Among 11 crystals with the rutile structure, we look for one that reaches a maximum zone-centre phonon frequency without LO shift of 210.2 cm⁻¹, within 20.0 cm⁻¹, calculating each candidate with r2SCAN in VASP 6.6.1. We know the volume per atom of each candidate from earlier calculations, and the table shows these values.

| candidate | volume per atom (Å³) |
|---|---|
| MoO2 | 11.46 |
| NiF2 | 11.01 |
| TiO2 | 10.45 |
| HfO2 | 12.40 |
| GeO2 | 9.35 |
| Rb2O | 30.34 |
| CaBr2 | 33.79 |
| RuSe2 | 20.31 |
| PbO2 | 14.18 |
| ZrO2 | 12.88 |
| SiO2 | 7.80 |

Earlier results for crystals with the rutile structure guide the search. In these crystals, the maximum zone-centre phonon frequency without LO shift is mostly lower when the volume per atom is larger.

The first candidate, Rb2O, gives 255.7 cm⁻¹.

The result lies above the target. We therefore turn to CaBr2, whose volume per atom of 33.79 Å³ is larger, and obtain 208.7 cm⁻¹.

That matches the target of 210.2 cm⁻¹, and the search stops after two runs.